For Ta2Pb2O7 (Fd-3m), the pressure is sought at which the density comes to 9.82 g/cm³ (within 0.03 g/cm³). Calculations with AM05 in VASP were used for this. It should be kept in mind that calculations are possible at 0, 3, 6 and 12 GPa and at no other settings.

A first calculation was made at 12 GPa, giving 10.29 g/cm³. The value so far is too high. Since pressure raises the density, the next run uses 3 GPa, which gives 9.82 g/cm³. The target of 9.82 g/cm³ is thus met within tolerance, and the search stops here.